### Finding the strain along [1-100] under uniaxial stress at which GaN (wurtzite) reaches a target density

The strain along [1-100] under uniaxial stress is sought at which the density of GaN (wurtzite) reaches 6.161 g/cm³, within 0.008 g/cm³. This is answered by calculations with PBEsol in VASP. Only the settings -2.4, -1.2, 0, +1.2 and +2.4 % are available for runs.

The search is started at 0 %. The result is 6.120 g/cm³. -2.4 % is chosen next. The reason is that the current value is too low and stretching a crystal usually lowers its density. The run at -2.4 % gives 6.196 g/cm³.

From a linear estimate, the target is expected near -1.3 %. So -1.2 % is used, as the closest setting. The result is 6.159 g/cm³. With this, the tolerance is met after three runs. No further runs are made.